**Band gap of Cs2PbCl6 (Fm-3m) as a function of thickness of a film with (110) faces**

For Cs2PbCl6 (Fm-3m), the band gap is to be brought to 1.564 eV within 0.020 eV by choosing the thickness of a film with (110) faces. Runs use PBE in Quantum ESPRESSO. Calculations are limited to 3.8, 7.7, 11.5 and 15.3 Å.

A first run is made at 11.5 Å. It gives 1.363 eV. The value is below the target. With only one run the direction is unclear, so 7.7 Å is tried next, giving 1.558 eV. The result is within the tolerance. The search is complete after two runs.